### A crystal with a target Young's modulus among crystals of space group Immm that contain iridium

I looked for a crystal among 9 crystals of space group Immm that contain iridium with a Young's modulus of 217 GPa within 6 GPa, calculating one candidate at a time with PET-OMat-S in UPET 0.3.1.

Previous calculations provide the formation energy for all candidates, as follows:

```
candidate,formation energy (eV/atom)
Co2IrSi6,-0.446
CoIr2Si6,-0.469
Co3Ir2,0.047
TbIrSi2,-0.947
Ni2IrSi6,-0.418
Co2Ir,0.043
Pd3Ir2,0.141
AlCo2Ir,-0.279
Ni4IrSi10,-0.392
```

For crystals of space group Immm that contain iridium, earlier results show a higher Young's modulus mostly in those with a higher formation energy. The search follows this.

I started with Ni2IrSi6. Its Young's modulus comes out as 109 GPa. Too low. I moved to a higher formation energy with Co3Ir2 (0.047 eV/atom), which gives 302 GPa. The last two results give a linear estimate of about -0.158 eV/atom for the formation energy. Among the remaining candidates, AlCo2Ir is nearest at -0.279 eV/atom. It gives 218 GPa. This crystal is the one being sought, so the search ends after three runs.